## A target refractive index among crystals of two elements

Which of 9 crystals of two elements has a refractive index of 2.45, within 0.04? Candidates are calculated one at a time with PBEsol+D3(BJ) using Quantum ESPRESSO. The structures used here come from an earlier relaxation with PBEsol.

Each candidate has a known minimum direct gap from previous calculations. The table shows these values.

| candidate | minimum direct gap (eV) |
|---|---|
| AlP (zinc blende) | 3.116 |
| SiO2 (rutile) | 5.350 |
| SiO2 (fluorite) | 1.914 |
| SiO2 (P3_121) | 6.017 |
| GaN (wurtzite) | 1.923 |
| ZnS (zinc blende) | 2.075 |
| SiO2 (P3_221) | 6.023 |
| Si3N4 (P6_3/m) | 4.380 |
| SiO2 (I4_1/amd) | 6.768 |

Earlier results for crystals of two elements show a trend. Those with a larger minimum direct gap mostly have a lower refractive index. This trend guides the choice of candidates. The first candidate is Si3N4. Its refractive index comes out as 2.08. This lies below the target. Next is ZnS, whose minimum direct gap is smaller, at 2.075 eV. Its result is 2.47. This matches the target of 2.45 within the tolerance. The search ends with this crystal.